The aim is a film height of 10.67 Å for GeSnBi4Se8 (single layer), within 0.02 Å, and the biaxial strain in its plane needed for it is determined by calculation (rev-vdW-DF2, VASP 6.6.1). Only the settings 0, +1, +2 and +4 % are available for the runs.

A first run was made at 0 %, giving 10.79 Å.

The first run used an extreme setting and gave too high a value. The search can therefore proceed in one direction only, and +1 % is selected next. The result is 10.68 Å.

This agrees with the target of 10.67 Å within the tolerance. The search is therefore completed, after two runs.